The question was which of 15 crystals that contain zinc had a maximum zone-centre phonon frequency without LO shift of 266.79 cm⁻¹, within 20.00 cm⁻¹. The maximum zone-centre phonon frequency without LO shift was calculated with PBEsol in VASP, one candidate at a time.

The table below lists the volume per atom of the candidates, taken from earlier calculations.

```
candidate	structure	volume per atom (Å³)
ZnGeN2	P2_1/c	11.937
HfZnCu2	Heusler	14.091
Zn2CdS3	I-4m2	20.998
Li2ZnAl	Heusler	14.446
Zn2CuAu	Heusler	13.965
ZnSnBi2O6	R3	13.382
Zn2PBr	P-6m2	21.543
Zn2BeCd3S6	P3m1	21.059
ZnGa2Se4	I-4	23.521
ZnCd3S4	P-43m	23.286
ZnAgP	half-Heusler	17.155
MgZn5O6	C2	11.842
Sr2ZnWO6	I4/m	12.422
MgZnAl4Se8	F-43m	21.549
TiZn2GeO6	R3	9.876
```

For crystals that contain zinc, earlier work had found that the maximum zone-centre phonon frequency without LO shift tended to be lower when the volume per atom was larger. This served as a guide in choosing candidates.

1. A first calculation, for ZnGeN2, gave a maximum zone-centre phonon frequency without LO shift of 765.35 cm⁻¹.
2. Since the result was too high, the search moved to MgZnAl4Se8, a crystal with a larger volume per atom of 21.549 Å³. Its value was 375.72 cm⁻¹.
3. As the value was above the target, ZnGa2Se4 was calculated next, having a larger volume per atom, 23.521 Å³. It gave 253.79 cm⁻¹.

This crystal was therefore the one sought, and the search ended after three runs.